## Target transverse speed of sound of ZnGeP2 (I-42d): scan in share of P replaced by Sb

Target: transverse speed of sound of ZnGeP2 (I-42d) equal to 2.728 km/s (tolerance 0.100 km/s). Varied: share of P replaced by Sb. Method: PET-OMat-S, UPET 0.3.1. No runs are provided outside the set 0, 25, 50, 75 and 100 %.

Starting value: 3.521 km/s at 0 %. After the first run, at a boundary setting, the value exceeded the target. The search continues on the one remaining side with 25 %, which yields 2.988 km/s. Continuing in the same direction, the run at 50 % gives 2.482 km/s. The target 2.728 km/s is bracketed but not met. The results for 25 % and 50 %, two neighbouring settings, both miss the tolerance. 50 % is the closer of the two, with 2.482 km/s. A linear fit through both results meets 2.728 km/s at about 38 %.